We looked for a crystal with a minimum direct gap of 1.31 eV, give or take 0.02 eV, among 8 crystals that contain molybdenum. Candidates were calculated one by one with rVV10 in the unnamed code.

Earlier calculations give the formation energy of each candidate, listed below.

```
candidate          formation energy (eV/atom)
W3MoO8 (P-6m2)                         −2.017
WMoTe2Se2 (P-6m2)                      −0.289
W3MoTe8 (P-6m2)                        −0.024
WMoSeS3 (Pm)                           −0.835
W2Mo3Se7S3 (Cm)                        −0.664
Mo2SeS3 (P3m1)                         −0.869
MoO3 (Pnma)                            −2.086
MoSe2 (P6_3/mmc)                       −0.594
```

For crystals that contain molybdenum, earlier results point to a rule: a higher formation energy usually means a smaller minimum direct gap. That guides the choice of candidates.

1. The search begins with WMoSeS3, at 1.41 eV.
2. The result is above the target, so the next candidate should have a higher formation energy. W2Mo3Se7S3, with −0.664 eV/atom, comes out at 1.41 eV.
3. Too high. We move to a higher formation energy and try WMoTe2Se2 (−0.289 eV/atom), which gives 0.68 eV.
4. Drawing a straight line through the last two points, the target should sit near a formation energy of −0.613 eV/atom. MoSe2 is nearest among those left, with −0.594 eV/atom, and comes out at 1.31 eV.

That fits, so the search stops with this crystal.